Selection among crystals of two elements by maximum zone-centre phonon frequency without LO shift

We sought, among 8 crystals of two elements, one with a maximum zone-centre phonon frequency without LO shift of 218.1 cm⁻¹, within 10.0 cm⁻¹. The maximum zone-centre phonon frequency without LO shift was calculated for one candidate at a time, using PET-OMat-S in UPET. Known values of the mean atomic mass for all candidates are given in the following table.

```
candidate            mean atomic mass (u)
Au2Pb (cubic Laves)                   200
Si5Pb (P-1)                            58
NbW5 (Cmmm)                           169
AgO (P4_2/mmc)                         62
Si7Ge (Pm)                             34
Ni3Pd (I4/mmm)                         71
Ge3Pb (Cmcm)                          106
GdCu (CsCl type)                      110
```

Guided by earlier results for crystals of two elements, candidates were chosen on the basis that a higher mean atomic mass mostly goes with a lower maximum zone-centre phonon frequency without LO shift among them. With AgO as the first candidate, the maximum zone-centre phonon frequency without LO shift is 431.8 cm⁻¹. With the value above the target, we turned to NbW5, whose mean atomic mass is higher at 169 u, giving 223.9 cm⁻¹. The search among crystals stopped here, with the sought crystal identified after two runs.